# IrWO5 (Amm2): finding the biaxial strain in the (001) plane that gives the wanted density

At which biaxial strain in the (001) plane does the density of IrWO5 (Amm2) come to 7.969 g/cm³, within 0.020 g/cm³? We run MACE-MPA-0 calculations in MACE 0.3.16 to find out. We restrict the search to -0.8, 0, +0.8 and +1.6 %, since the setup allows runs at these settings only.

We begin with a run at 0 %, which gives 7.909 g/cm³.

The last run leaves the value too low. It is known that stretching a crystal usually lowers its density. Accordingly, the next run takes −0.8 %, giving 8.004 g/cm³. The search ends without a match. Settings −0.8 % and 0 % are neighbours and enclose 7.969 g/cm³, yet both miss the tolerance. Of the two, −0.8 % gives the closer value, 8.004 g/cm³, and a linear estimate places the target near −0.51 %.